Which of 14 crystals of four elements has a formation energy of -1.2380 eV/atom, within 0.0800 eV/atom? To answer this, we calculated the formation energy of the candidates one at a time, with PBEsol in the unnamed code. Previous calculations provide the volume per atom for all candidates, which are summarised in the table that follows.

```
candidate   structure  volume per atom (Å³)
TiGeN2O            Cc                  15.4
ZrSiGe2O6        Pmm2                  12.1
Al6BiSbAs4       C222                  25.2
Ta2VCN2          Amm2                  10.9
Sr2TiMoO6       Fm-3m                  12.1
Sb4PIO4          C2/m                  17.9
Ti3CrAlN5          Cm                   8.9
Cd3HgTe3S        Pmm2                  31.7
Cs2TeSeO8       I-4m2                  20.8
AlGa2InAs4        R3m                  24.1
TaNbSb2O10         Pm                  13.8
In6Sb2AsP3       P31m                  28.7
In2Ag2SeS3         C2                  24.6
Co2CuAgSn4       P2/m                  18.2
```

Earlier results for crystals of four elements show that those with a larger volume per atom mostly also have a higher formation energy, and this was used to guide the choice of candidates.

The search opened with Sr2TiMoO6, which gave -2.8836 eV/atom. This is too low, so we turned next to a crystal with a larger volume per atom, namely Al6BiSbAs4, whose volume per atom is 25.2 Å³. It gave -0.2572 eV/atom. From a linear estimate based on the last two results we expected the target near a volume per atom of 20.3 Å³, so we took Cs2TeSeO8, the closest remaining candidate at 20.8 Å³, and obtained -0.8388 eV/atom. A straight line through the last two results puts the target at a volume per atom of about 17.8 Å³. Of the remaining candidates, Sb4PIO4 comes nearest with 17.9 Å³, and it gave -0.8407 eV/atom. The result was too high. We therefore chose a candidate with a smaller volume per atom, TiGeN2O with 15.4 Å³, and obtained -1.2133 eV/atom. With this result the sought crystal had been found, and no further candidates were examined.